A minimum direct gap of 5.544 eV, within 0.200 eV, is wanted from one of 10 crystals of three elements. Calculations with HSE06@PBE in GPAW test the candidates one after another. PBE was used for the relaxation that preceded these calculations.

The table gives the known mean atomic mass of each candidate.

| candidate | structure | mean atomic mass (u) |
|---|---|---|
| Cs2SnBr6 | Fm-3m | 96 |
| HfSiO4 | Cmmm | 45 |
| RbLaS2 | R-3m | 72 |
| In2PCl | Pmn2_1 | 74 |
| Al2InP3 | Pmm2 | 44 |
| ZrSi2N4 | Pm | 29 |
| KAu3O2 | P-3m1 | 110 |
| NaLiCl2 | R-3m | 25 |
| Mg3CdO4 | P-4m2 | 31 |
| Li2HfO3 | C2/c | 40 |

For crystals of three elements, earlier results show that a higher mean atomic mass mostly goes with a smaller minimum direct gap. This guides the choice. First comes Mg3CdO4, with a result of 3.088 eV. Since the value is too low, the next candidate has a lower mean atomic mass. That is NaLiCl2, with 25 u. Its result is 6.719 eV. A straight line through the last two results puts the target at a mean atomic mass of about 27 u. The closest remaining candidate is ZrSi2N4, at 29 u. It gives 3.591 eV. The search stopped after three runs without a match. The guiding rule and the results place the wanted mean atomic mass between 25 u and 29 u. No untried crystal lies in this interval. The closest value, 6.719 eV, belonged to NaLiCl2.